### Screening crystals that contain oxygen for a target minimum direct gap

This search goes through 11 crystals that contain oxygen, calculating the minimum direct gap of each in turn with DD-r2SCANH in the unnamed plane-wave code, until one reaches 5.243 eV within 0.080 eV. Prior to these calculations, r2SCAN was used to relax the structures. Already known for every candidate is its mean atomic mass, given here.

```
candidate   structure  mean atomic mass (u)
SrBiAsO6         P312                 51.95
Mg2SnO4          Pbam                 33.05
Ba3ZrSn2O9      P-3m1                 58.98
Ba3TiSn2O9      P-3m1                 56.08
Ca2SiGeO6       Fm-3m                 27.69
CaBiAsO6         P312                 46.66
Mg2GeSnO6        C2/m                 33.59
MgO         CsCl type                 20.15
Ca2SnO4          Pbam                 37.55
LaBiO4           C2/c                 68.65
Sr2TiO4        I4/mmm                 41.01
```

The choice is guided by earlier results for crystals that contain oxygen: where the mean atomic mass is higher, the minimum direct gap is mostly smaller. With CaBiAsO6 as the starting point, the result is 4.458 eV. Since the result falls short of the target, Ca2SnO4 follows, with a lower mean atomic mass of 37.55 u, and yields 5.844 eV. Drawing a straight line through the last two points suggests a mean atomic mass of roughly 41.50 u, so Sr2TiO4 (41.01 u) is next. It gives 4.478 eV. Search closed without a match. Based on the results so far and the rule guiding the search, the wanted crystal should have a mean atomic mass between 37.55 u and 41.01 u, but no untried candidate falls in that range. The closest result was that of Ca2SnO4, at 5.844 eV.